Which of 14 crystals of three elements has an effective hole mass of 1.803 mₑ, within 0.100 mₑ? The effective hole mass is calculated with HSE06+D3 in VASP, one candidate at a time.

Each candidate's band gap, known from earlier calculations, is given in the following table.

| candidate | structure | band gap (eV) |
|---|---|---|
| TeH6C8 | P2_1 | 2.777 |
| TeH27C17 | P-1 | 2.748 |
| La2Te2S | R-3m | 1.699 |
| H4SeC7 | Pbca | 3.433 |
| InSiTe3 | P-31m | 1.045 |
| H6C8O | P2_1 | 3.668 |
| Ba3PbO4 | Amm2 | 2.710 |
| SeCO | R3m | 5.303 |
| MgH6C2 | P2_1/c | 4.880 |
| PbH3F | Pnma | 5.629 |
| In2TeSe | P-3m1 | 0.968 |
| InSbS | C2/m | 1.533 |
| H27SeC17 | P-1 | 3.461 |
| AsOF | Cc | 5.545 |

For crystals of three elements, earlier results indicate that the effective hole mass is mostly larger where the band gap is larger, which informs the choice of candidate.

The first candidate is InSbS, with an effective hole mass of 0.673 mₑ. Since the result is too low, H4SeC7 is chosen for its larger band gap (3.433 eV). It gives 1.731 mₑ. With the target of 1.803 mₑ met within the tolerance, this crystal is the one that was looked for.